For Na4BrCl3 (I4/mmm), the task is to find the biaxial strain in the (100) plane at which the band gap comes to 4.748 eV, give or take 0.006 eV. The runs were done with PBE in VASP. One thing to be aware of is that the setting cannot be varied freely. Runs are possible at -0.75, 0, +0.75 and +1.5 % and at no other values.

I started at 0 %, which gives 4.708 eV. That lies below the target, and from one run there is no way to know the right direction. So I checked -0.75 %, and it gives 4.751 eV. This is close enough to the target of 4.748 eV, and the search ends after two runs. To hit 4.748 eV exactly, interpolation between the runs suggests a setting near -0.698 %.